## Finding the biaxial strain in the (0001) plane that gives SnS2 (CdI2 type) a target band gap

The goal is the biaxial strain in the (0001) plane that brings the band gap of SnS2 (CdI2 type) to 0.92 eV, within 0.01 eV. We calculate with LDA in CP2K. A run is possible at -1, -0.5, 0, +0.5 and +1 %, and at no setting in between or beyond.

The first run, at 0 %, gives 0.85 eV. Since the value is too low and one run gives no direction, the next run goes to -0.5 %. It returns 0.92 eV. The result is close enough to the target, and no further run is needed.